Problem: which of 9 crystals of space group Cm has an effective electron mass of 0.318 mₑ, within 0.006 mₑ? The effective electron mass is calculated with rSCAN in VASP, one candidate at a time. All structures come from an earlier relaxation with PBEsol, a different method. Earlier calculations give the following values of band gap for the candidates.

```
candidate	band gap (eV)
GdGa3O6	2.784
Al3Ga3InN7	2.252
AlGa3In2AsP5	1.431
AlGa3In2As3P3	1.164
ZrWMoO8	3.156
ScGa3O6	3.396
In2SiGeO7	3.146
Ga2AsP	1.375
AlGa3O6	3.354
```

To choose the next candidate, use the trend seen earlier for crystals of space group Cm: those with a larger band gap mostly have a larger effective electron mass.

1. The first candidate is Al3Ga3InN7, with an effective electron mass of 0.232 mₑ.
2. The result lies below the target, so In2SiGeO7, whose band gap is larger at 3.146 eV, is tried. It gives 0.319 mₑ.

Match found. The search is complete after two runs.